This search runs through 11 crystals of space group F-43m that contain oxygen, one calculation at a time, until one has an effective electron mass of 0.309 mₑ, within 0.020 mₑ. All calculations use r2SCAN in GPAW 26.7.0. Before these calculations, each structure was relaxed with another method, PBEsol.

Earlier calculations already provide the band gap of each candidate, as listed below.

```
candidate   band gap (eV)
Li5SbO               1.29
Li5AsO               0.90
ZnAl4CdO8            3.88
Li5BiO               0.60
BaSrZrTiO6           2.89
Li5PO                1.16
KCaZrTaO6            3.28
BaSrHfTiO6           2.96
ZnTeO4               2.42
KCaHfNbO6            3.00
SrCaHfGeO6           5.30
```

Among crystals of space group F-43m that contain oxygen, a larger band gap has mostly gone together with a larger effective electron mass in earlier results, and the search makes use of this.

We start with Li5AsO. Its effective electron mass is 0.149 mₑ. Since the value falls short, the search moves to Li5SbO, whose band gap of 1.29 eV is larger. It gives 0.187 mₑ. Joining the last two results with a straight line points to a band gap near 2.54 eV. The closest remaining candidate is ZnTeO4, at 2.42 eV, which yields 0.321 mₑ. With this, the target of 0.309 mₑ is met within the tolerance, and the search among the crystals is over.